Matching a set uniaxial stress for YAl2In2N5 (Cm) by varying the strain along [010] under uniaxial stress

Runs with PBE in Quantum ESPRESSO are used to determine the strain along [010] under uniaxial stress at which YAl2In2N5 (Cm) has a uniaxial stress of 3.516 GPa, within 0.400 GPa. The settings open to calculation are limited to -2, -1, +1 and +2 %.

At −2 %, the first calculation gives −3.802 GPa. At this stage the result is too low. It is known that more stretching needs more tensile stress, so the search moved to −1 %, which gave −1.860 GPa. A straight line through the last two runs reaches the target at about +1.8 %. The nearest available setting is +2 %, which gives 3.325 GPa. That is close enough to the target of 3.516 GPa, and the search stops after three runs.